Locating a wanted elastic constant C13 among crystals of space group P6mm

Which of 8 crystals of space group P6mm has an elastic constant C13 of 94 GPa, within 1 GPa? The elastic constant C13 is calculated with PET-OMat-S in UPET 0.3.1, one candidate at a time. Values of the volume per atom for all candidates come from earlier calculations and are shown here.

```
candidate    volume per atom (Å³)
YTa3Mn3Ge6                   16.8
TiCo6Si3Ge3                  12.4
HfCo6SiGe5                   13.0
VCo6Si3Ge3                   12.3
ZrCo6SiGe5                   13.1
YV3Mn3Ge6                    15.0
YHf3Mn3Ge6                   17.8
Sr2Zn5Ag5                    20.8
```

Since earlier results for crystals of space group P6mm show that those with a larger volume per atom mostly have a lower elastic constant C13, the volume per atom of each candidate offered a guide to where its elastic constant C13 would lie.

Starting with YTa3Mn3Ge6, the calculation gives 78 GPa. With the value too low, a candidate with a smaller volume per atom follows. YV3Mn3Ge6, whose volume per atom is 15.0 Å³, gives 70 GPa. For YV3Mn3Ge6, the value moved away from the target. The volume per atom is evidently not the only factor, and the search continues. With the value too low, a candidate with a smaller volume per atom follows. VCo6Si3Ge3, whose volume per atom is 12.3 Å³, gives 106 GPa. According to a straight line through the last two results, a volume per atom of about 13.2 Å³ should meet the target. The closest of the remaining crystals is ZrCo6SiGe5, with 13.1 Å³, which gives 94 GPa. This matches the target of 94 GPa, so the search stops with this crystal.